**Finding a crystal with a chosen estimated Vickers hardness among crystals of space group C222 that contain phosphorus**

Which of these 10 crystals of space group C222 that contain phosphorus has an estimated Vickers hardness of 4.60 GPa, within 0.30 GPa? We calculate the estimated Vickers hardness with MACE-MPA-0 in MACE, one candidate at a time.

For each candidate, the volume per atom is known from previous calculations. We list these values first.

```json
[
  {"candidate": "Al4Ga2SbAs4P", "volume per atom (Å³)": 23.870},
  {"candidate": "Al2B4PN5", "volume per atom (Å³)": 8.498},
  {"candidate": "B6SbAsP4", "volume per atom (Å³)": 13.070},
  {"candidate": "AlGa2In3As4P2", "volume per atom (Å³)": 25.571},
  {"candidate": "Al3In3As4P2", "volume per atom (Å³)": 25.308},
  {"candidate": "Al2B4P5N", "volume per atom (Å³)": 13.049},
  {"candidate": "Ga4B2SbAsP4", "volume per atom (Å³)": 18.793},
  {"candidate": "Al3P2N", "volume per atom (Å³)": 16.641},
  {"candidate": "Ga3In3As4P2", "volume per atom (Å³)": 25.694},
  {"candidate": "In3As2P", "volume per atom (Å³)": 28.589}
]
```

Earlier results for crystals of space group C222 that contain phosphorus suggest a trend: a larger volume per atom usually comes with a lower estimated Vickers hardness. The choice of candidates follows this trend. The first candidate is AlGa2In3As4P2, and its estimated Vickers hardness comes out as 4.17 GPa. To bring the result up, we pick a crystal with a smaller volume per atom, namely Al3In3As4P2 at 25.308 Å³. The calculation gives 4.37 GPa. So this crystal fits the target within the tolerance, and we stop here.